Task: pick out, from 10 crystals that contain arsenic, one with a band gap of 1.060 eV (within 0.070 eV). The band gap comes from r2SCAN+D3(BJ)-ATM runs in the unnamed code, one crystal per run. The calculations used structures already relaxed with a different method, PBE. The mean atomic mass is already known for every candidate. It is listed below.

\begin{tabular}{lr}
\hline
candidate & mean atomic mass (u) \\
\hline
Cs3K9In2As6 (Pm) & 71.5 \\
In2SbAs (P-4m2) & 106.6 \\
AgAsO3 (C2/c) & 46.2 \\
AuAsO3 (C2/c) & 64.0 \\
Ga3As2P (Imm2) & 65.0 \\
Ca3BAsO3 (P6\_3/mmc) & 31.7 \\
K6InAs3 (P2\_1/m) & 57.4 \\
Cs9K3In2As6 (Pm) & 99.6 \\
AgAuAs2O6 (C2/c) & 55.1 \\
Sr3BAsO3 (P6\_3/mmc) & 49.6 \\
\hline
\end{tabular}

Earlier results for crystals that contain arsenic show a pattern. Those with a higher mean atomic mass mostly have a smaller band gap. This guides our choice. AgAuAs2O6 comes first. Its band gap is 2.083 eV. The result is above the target. We move to Ga3As2P, with a higher mean atomic mass of 65.0 u. Its result is 1.075 eV. This is the crystal we were looking for.